Calculations with PBEsol in VASP 6.6.1, one candidate at a time, are to find which of 11 crystals of space group Pmma has a Young's modulus of 133.02 GPa within 20.00 GPa.

Earlier calculations give the volume per atom of each candidate, as listed in the table below.

<table>
<tr><th>candidate</th><th>volume per atom (Å³)</th></tr>
<tr><td>CoW</td><td>12.699</td></tr>
<tr><td>SiGe</td><td>21.277</td></tr>
<tr><td>FeNi2Pt</td><td>11.962</td></tr>
<tr><td>OsRe</td><td>14.198</td></tr>
<tr><td>RuW</td><td>14.563</td></tr>
<tr><td>SrCa</td><td>46.255</td></tr>
<tr><td>GeSn</td><td>28.605</td></tr>
<tr><td>IrMo</td><td>14.538</td></tr>
<tr><td>TaVB4</td><td>8.438</td></tr>
<tr><td>Nb3W</td><td>16.940</td></tr>
<tr><td>Sr2SiGeO6</td><td>10.399</td></tr>
</table>

Among crystals of space group Pmma, a larger volume per atom has mostly come with a lower Young's modulus in earlier results, which guides the selection.

The first candidate is CoW, with a Young's modulus of 284.44 GPa. Since the result lies above the target, the next candidate should have a larger volume per atom. The choice is SiGe (21.277 Å³), giving 137.49 GPa. With this value inside the tolerance, the search is complete after two runs.